The aim is to find the pressure at which MoB2 (P6/mmm) attains a Drude plasma energy of 8.525 eV, to within 0.020 eV. Calculations with PBEsol in VASP provide the answer. Only the settings 0, 4, 8, 12 and 16 GPa enter the calculations, so the answer must come from among them.

At 0 GPa, the first calculation yields 8.327 eV. Because the opening run already sits at the end of the range and falls short of the target, the search can only continue in one direction. The next run uses 8 GPa and yields 8.529 eV.

This is within the tolerance of the target value, so the search ends. Interpolating between the runs, we expect exactly 8.525 eV at about 7.84 GPa.